Strain along [1-100] under uniaxial stress needed for the target volume per atom of AlGa6As7 (R3m)

Using PBEsol in VASP, we search for the strain along [1-100] under uniaxial stress at which the volume per atom of AlGa6As7 (R3m) equals 22.89 Å³ within 0.04 Å³. At present, runs can be done only at -3, -1.5, 0, +1.5 and +3 %.

Run 1 at 0 % gives 22.72 Å³. So far the result is too low, and stretching a crystal usually gives it more volume. The search therefore moves to +3 %, giving 23.09 Å³. The last two runs, joined by a straight line, point to about +1.4 %. The nearest setting available is +1.5 %, which gives 22.90 Å³. That lies within tolerance of the target of 22.89 Å³. The search ends after three runs.